The runs below search for the share of C replaced by Ge that gives C (diamond) a Young's modulus of 358.7 GPa, allowing 50.0 GPa either way. They were done with PET-OMAD-S in UPET 0.3.1. Within this data set, results can only be looked up at 0, 25, 50, 87.5 and 100 %.

A first run is made at 25 %. It gives 517.7 GPa. That is too high, but one result alone does not tell which way to move. So the next run is at 0 %, which gives 1031.3 GPa. This step went the wrong way. Trying 50 %, on the other side, gives 335.8 GPa. This is within the tolerance, and the search ends after three runs. If one interpolates between the runs, a value of exactly 358.7 GPa corresponds to about 46.9 %.